### Determination of the strain along [110] under uniaxial stress that yields a prescribed minimum direct gap in ZnGeP2 (I-42d)

A sequence of runs with PBEsol in VASP is carried out to identify the strain along [110] under uniaxial stress at which the minimum direct gap of ZnGeP2 (I-42d) equals 0.93 eV within 0.02 eV. The settings considered here are restricted to 0, +1, +2 and +3 %.

At 0 %, a value of 1.25 eV is obtained. Since the result at the outermost setting already exceeded the target, only settings on one side were left. The calculation was then repeated with +2 %, which gave 1.05 eV. A straight line through the last two runs reaches the target at about +3.2 %. The nearest available setting, +3 %, gives 0.94 eV. The target is thus reached within the tolerance, and the search was completed after three runs.